Pressure as a means of setting the mean nearest-neighbour distance of CoSi2 (fluorite)

Using CP2K 2026.2 at the LDA level, we search for the pressure at which the mean nearest-neighbour distance of CoSi2 (fluorite) equals 2.2334 Å within 0.0020 Å. Runs could be performed exclusively at 0, 5, 10 and 15 GPa, and no intermediate settings were considered.

A first calculation is made at 0 GPa, giving 2.2837 Å.

The value obtained so far is too high. Since pressure usually brings the atoms closer together, the next run used 10 GPa, which gave 2.2493 Å.

A straight line through the last two runs reaches the target at approximately 14.6 GPa. The nearest available setting, 15 GPa, gives 2.2344 Å.

This value lies within the tolerance, and the search therefore ends after three runs.